# Searching crystals of space group P3m1 for a given density

Our target is a density of 7.468 g/cm³, within 0.300 g/cm³, among 15 crystals of space group P3m1. The density is calculated one crystal at a time with LDA in SIESTA.

The mean atomic mass is already known for every candidate, as listed below.

| candidate | mean atomic mass (u) |
|---|---|
| TaMoSe2S2 | 83.16 |
| NbReSe2S2 | 83.53 |
| Pd3TeSe5 | 93.52 |
| GaAlP2 | 39.66 |
| TaMoTe2Se2 | 115.01 |
| ZnCdO2 | 52.45 |
| CoCuRhIr | 104.40 |
| CoNiRu2 | 79.94 |
| MgCdS2 | 50.21 |
| SnTeSe | 108.43 |
| ZrWN | 96.36 |
| Ca2SbI | 82.20 |
| WMoTe2S2 | 99.85 |
| ZrNbTeS3 | 67.98 |
| WMoSe3S | 91.46 |

We can use a trend from earlier results. For crystals of space group P3m1, the density is mostly higher where the mean atomic mass is higher.

We begin with WMoSe3S, which gives 8.021 g/cm³. That is too high, so next we take a crystal with a lower mean atomic mass: NbReSe2S2, whose mean atomic mass is 83.53 u. It gives 7.511 g/cm³. Close enough to 7.468 g/cm³. This crystal is the one we were after.